Task: find the pressure that gave Sr2RhO4 (I4/mmm) a lattice parameter c of 12.27 Å, to within 0.02 Å. The calculations were done with PBEsol in VASP. Runs could be carried out only at 0, 5, 10 and 15 GPa, so the search was restricted to these settings.

A first run was made at 5 GPa. It gave 12.40 Å. The result so far was too high. Since pressure usually shortens the lattice parameters, the next run used 15 GPa, which gave 12.16 Å.

Treating the last two results as lying on a straight line gave an estimate of about 10.4 GPa, so the next run was made at 10 GPa, yielding 12.27 Å. With the result inside the tolerance around the target of 12.27 Å, the search finished after three runs.

The table below lists every run described above, in the order in which it was carried out.

```
pressure (GPa)  c (Å)
5               12.40
15              12.16
10              12.27
```